### SnSiO4 (Cmmm): setting the density with the pressure

We want to find the pressure at which SnSiO4 (Cmmm) has a density of 5.993 g/cm³, give or take 0.009 g/cm³. To find it, we run MACE-MPA-0+D3(BJ) calculations in MACE. The available settings are limited to 0, 2, 4 and 8 GPa.

Starting at 0 GPa, the result is 5.803 g/cm³. Our current value is too low, and pressure raises the density. The search therefore moves to 4 GPa, which gives 5.898 g/cm³. Drawing a straight line through the last two results, we expect the target near 8.0 GPa. We take the closest available setting, 8 GPa, and get 5.988 g/cm³. The result is close enough to the target, so we are done after three runs.